We're looking among 10 crystals of space group P-3m1 that contain oxygen for one with a maximum zone-centre phonon frequency without LO shift of 389.6 cm⁻¹, give or take 10.0 cm⁻¹. Each candidate is calculated with PET-OMat-S in UPET, one after the other. Earlier calculations give us the mean nearest-neighbour distance for each candidate. They are collected here:

```
candidate    mean nearest-neighbour distance (Å)
YScMn2O6                                    2.00
Zr4In2BO                                    2.53
Gd2SeO2                                     2.46
La2SO2                                      2.55
Na2PdGeO4                                   2.12
Ba3Mn4PbO12                                 2.12
Ba3Nb2ZnO9                                  2.20
La2O3                                       2.44
ScTiAl2O6                                   1.92
LaScO3                                      2.24
```

For crystals of space group P-3m1 that contain oxygen, the mean nearest-neighbour distance and the maximum zone-centre phonon frequency without LO shift have mostly moved in opposite directions in earlier results: a larger mean nearest-neighbour distance, a lower maximum zone-centre phonon frequency without LO shift. That tells us where to look next.

The first candidate is La2O3, which gives 428.3 cm⁻¹. The result is above the target, so we pick a crystal with a larger mean nearest-neighbour distance, namely Zr4In2BO at 2.53 Å, and get 538.4 cm⁻¹. The rule of thumb doesn't hold for Zr4In2BO: the result got further from the target, so other things matter besides the mean nearest-neighbour distance. Since that's too high, we look for a larger mean nearest-neighbour distance. For La2SO2 the mean nearest-neighbour distance is 2.55 Å, and the result is 395.1 cm⁻¹. That is within the tolerance, so this crystal is the one we were looking for, found after three runs.